We want to find the pressure at which NbN (NiAs type) has a lattice parameter a of 2.9574 Å, give or take 0.0020 Å. The runs use r2SCAN in the unnamed plane-wave code. You can choose from 0, 4, 8 and 12 GPa. Other settings cannot be run.

Running at 12 GPa first, we obtain 2.9368 Å. So far the value is too low, and pressure usually shortens the lattice parameters. That points to 8 GPa as the next setting, and it gives 2.9470 Å. Drawing a straight line through the last two points puts the target near 3.9 GPa. We run at 4 GPa, the closest setting we can use, and get 2.9579 Å. At 4 GPa we reach 2.9579 Å, so the target is met. In all, three runs were needed.

The runs described above are collected below in the order they were made.

| pressure (GPa) | a (Å) |
|---|---|
| 12 | 2.9368 |
| 8 | 2.9470 |
| 4 | 2.9579 |